**Picking a crystal with a set Fermi velocity from crystals of two elements**

Among 14 crystals of two elements, we look for one with a Fermi velocity of 1.7 ×10⁵ m/s, within 0.3 ×10⁵ m/s, calculating each candidate separately with LDA in Quantum ESPRESSO. Before these calculations, all structures were relaxed with r2SCAN.

The candidates and their known values of the mean atomic mass are given below.

```
candidate,structure,mean atomic mass (u)
CoO,rock salt,37
TiCu,P4/nmm,56
TaPd2,Immm,131
CoAs,NiAs type,67
VRu3,Cu3Au type,89
Ag3Sb,Pmm2,111
GaSb,I-4m2,96
Ca3In,Fm-3m,59
TiH2,fluorite,17
VPt,Pmma,123
PdTe,NiAs type,117
TiPd,Pmma,77
NbS,NiAs type,62
MnIn2,P4/mmm,95
```

The choice here is guided by earlier results for crystals of two elements: a higher mean atomic mass mostly comes with a higher Fermi velocity.

1. For NbS, the first candidate, the calculated Fermi velocity is 5.3 ×10⁵ m/s.
2. This is too high, so a crystal with a lower mean atomic mass is tried next: TiH2, whose mean atomic mass is 17 u. It gives 1.9 ×10⁵ m/s.

This is the crystal that was sought, and no further candidates need to be checked.